Finding the biaxial strain in the (001) plane at which Ti2Ni2Si3Ge (Pm) reaches a target volume per atom

The aim is the biaxial strain in the (001) plane at which Ti2Ni2Si3Ge (Pm) has a volume per atom of 14.371 Å³, to within 0.020 Å³. Calculations use PET-OMat-S in UPET. Runs are restricted to 0, +1, +2 and +3 %, and the search is confined to these settings.

The first run, at 0 %, gives 14.080 Å³.

It is known that stretching a crystal usually gives it more volume. Because the current value is too low, the next run used +2 % and obtained 14.365 Å³. This is within the tolerance. The search is complete after two runs.